Finding the share of Ga replaced by Al that gives Ga8Te2Se3S3 (P3m1) a chosen lattice parameter a

We want the lattice parameter a of Ga8Te2Se3S3 (P3m1) to come to 3.7469 Å, give or take 0.0020 Å, by changing the share of Ga replaced by Al. Each run is a calculation with PET-OMat-S+D3(BJ) in UPET 0.3.1. Only the following settings are available for runs: 0, 37.5, 62.5, 75 and 100 %.

We begin at 62.5 % and obtain 3.7713 Å. Too high, but a single point says nothing about the slope. We therefore run at 0 %, which gives 3.7904 Å. Since the value moved the wrong way, the next setting is 75 %, on the other side. The result is 3.7649 Å. The change was in the right direction but too small. Going further, to 100 %, we find 3.7473 Å. That is within the tolerance, and the search is complete.